## Locating a crystal with a specified band gap among crystals that contain gallium

Calculations with LDA in CP2K were made, one candidate at a time, to find which of 13 crystals that contain gallium reached a band gap of 0.8 eV, within 0.1 eV.

Before the search, the mean nearest-neighbour distance of every candidate was available from earlier work, and these values were tabulated as follows.

\begin{tabular}{lrr}
\hline
candidate & structure & mean nearest-neighbour distance (Å) \\
\hline
AlGa2As3 & P3m1 & 2.43 \\
Ga2TeSe2 & R3m & 2.60 \\
GaInAs2 & Cm & 2.48 \\
ScAlGa2In2N6 & P1 & 1.96 \\
GaIn2As3 & I-4m2 & 2.54 \\
GaIn & Aem2 & 2.65 \\
Al2Ga2AsP3 & Amm2 & 2.35 \\
GaInTeSe & Ima2 & 2.68 \\
AlGa5N6 & Pm & 1.92 \\
AlGa2P3 & Imm2 & 2.34 \\
GaAgO2 & P4/mmm & 2.05 \\
LaAlGa2O6 & R3 & 1.96 \\
Ga3B2P5 & R3m & 2.11 \\
\hline
\end{tabular}

Earlier results for crystals that contain gallium showed that those with a larger mean nearest-neighbour distance mostly had a smaller band gap, and this guided the choice of candidates.

Starting with GaIn, the band gap was found to be 0.0 eV. As the result lay below the target, GaInAs2 was taken next for its smaller mean nearest-neighbour distance of 2.48 Å, and it gave 0.0 eV. The value fell short of the target, and AlGa2P3, whose mean nearest-neighbour distance of 2.34 Å was smaller, was calculated next. It gave 1.5 eV. A straight line through the last two results gave about 2.41 Å for the mean nearest-neighbour distance at the target. The candidate left closest to this was AlGa2As3, at 2.43 Å, and it gave 0.8 eV. It was thus the crystal the search had aimed at, and no further candidates were examined.